### Dependence of the minimum optical phonon frequency of Al3In2As3P2 (R3m) on the pressure

A search was made for the pressure at which the minimum optical phonon frequency of Al3In2As3P2 (R3m) equals 35.5 cm⁻¹ to within 0.5 cm⁻¹, using PBEsol as implemented in the unnamed plane-wave code. Calculations are available only at 0, 2, 4 and 8 GPa, so the search is confined to these settings.

The search begins at 0 GPa, where the value is 39.3 cm⁻¹.

With the first run placed at one end of the range of settings and its result too high, the remaining candidates all lay on one side, and the following run, at 4 GPa, gave 35.4 cm⁻¹. This is close enough to the target of 35.5 cm⁻¹, and the search ended after two runs.